Tuning the lattice parameter c of MoC (WC type) by pressure

The question is at which pressure the lattice parameter c of MoC (WC type) reaches 2.802 Å, within 0.001 Å. I answer it with PBE calculations in Quantum ESPRESSO 7.5. Runs are available only at 0, 2.5, 5 and 10 GPa.

Starting point: 5 GPa, with a result of 2.812 Å.

The value so far is too high. Since pressure usually shortens the lattice parameters, I moved to 10 GPa, which gave 2.802 Å. This value is acceptable, and I stopped the search.